Among 8 crystals of space group P2_1/m, we search for one with an effective hole mass of 0.55 mₑ within 0.04 mₑ, calculating each candidate separately with LDA in CP2K 2026.2. For each candidate, the minimum direct gap was already available from earlier calculations:

```
candidate  minimum direct gap (eV)
Ge2SiN4                       3.56
In2SeS                        1.07
Al2SeS                        1.58
SiGe                          0.60
Y2O3                          2.62
Ca3SO6                        3.53
ScSbTe2Se                     0.73
Ge3P2N2                       0.83
```

For crystals of space group P2_1/m, earlier results show that a larger minimum direct gap mostly goes with a larger effective hole mass, and the choice of candidates followed this trend. We start with In2SeS, which gives an effective hole mass of 0.23 mₑ. Too low, so a crystal with a larger minimum direct gap is tried: Al2SeS, at 1.58 eV, which gives 0.45 mₑ. The result is below the target, so we choose a crystal with a larger minimum direct gap, namely Y2O3 (2.62 eV). It gives 1.16 mₑ. The closest result in this search was 0.45 mₑ for Al2SeS. Based on the rule used and on all results so far, the wanted crystal needs a minimum direct gap between 1.58 eV and 2.62 eV, and none of the remaining candidates has one. The search therefore ends without finding it.